Pressure as a means of setting the band gap of SrLi2SiO4 (P3_121)

This study seeks the pressure that brings the band gap of SrLi2SiO4 (P3_121) to 6.68 eV, within 0.02 eV, by means of HSE06@PBE calculations with GPAW 26.7.0. Structural relaxation preceded the present calculations and was carried out with PBEsol. Calculations could be carried out only at 0, 5, 10 and 15 GPa.

The first run, at 0 GPa, gives 6.48 eV.

A result that is too low at the outermost setting leaves only one direction open. The subsequent run therefore used 5 GPa, for which the value was 6.68 eV. The result agrees with the target of 6.68 eV within the tolerance, which concludes the search.